Among 9 crystals of three elements, one is sought whose volume per atom equals 13.14 Å³, to within 0.40 Å³. Candidates are calculated one after another with PBE+U, using VASP. For all candidates, the mean atomic mass is available beforehand and appears in the table that follows.

```
candidate             mean atomic mass (u)
Ga2NiO4 (Imma)                        37.4
Eu10Hg3Ru (P6_3/mmc)                 158.7
K3V8O17 (Cm)                          28.5
MnAs2F12 (I-42d)                      28.9
TlCo2O3 (P-1)                         61.7
NdEuCo17 (R3m)                        68.3
YCoF6 (P4_2/mcm)                      32.7
Ba5V4O15 (P-3m1)                      47.1
Eu2AgSi3 (Fddd)                       82.7
```

Earlier results for crystals of three elements show that those with a higher mean atomic mass mostly have a larger volume per atom, and this tendency guides the choice of candidates.

For TlCo2O3, the first candidate, the volume per atom is found to be 20.60 Å³. The value lies above the target. The next candidate is therefore K3V8O17, with a lower mean atomic mass of 28.5 u, and its calculation yields 13.09 Å³. This crystal is therefore the one sought, and the search concludes.